## Matching a target density within crystals of space group I-42m that contain tellurium

Which of these 11 crystals of space group I-42m that contain tellurium has a density of 6.913 g/cm³, within 0.030 g/cm³? I answered this with AM05 calculations in SIESTA, one candidate after another. The candidates and their mean atomic masses, which are already known:

```
candidate   mean atomic mass (u)
TiCu2HgTe4                   111
CdCu2PbTe4                   120
AlCd2AuTe4                   120
Cu2HgPbTe4                   131
GaIn3Te4                     116
AlCd2CuTe4                   103
AlCd2AgTe4                   109
Al3GaTe4                      83
Cu2HgSiTe4                   108
CdCu2SnTe4                   109
TiCdCu2Te4                   100
```

For crystals of space group I-42m that contain tellurium, earlier results suggest that the density is mostly higher when the mean atomic mass is higher. I pick the next candidate with this in mind.

For AlCd2AgTe4, the first candidate, I get 5.612 g/cm³.

The value falls short, so the next candidate is Cu2HgPbTe4, with the higher mean atomic mass of 131 u. I get 6.923 g/cm³.

So this is the one, found after two runs.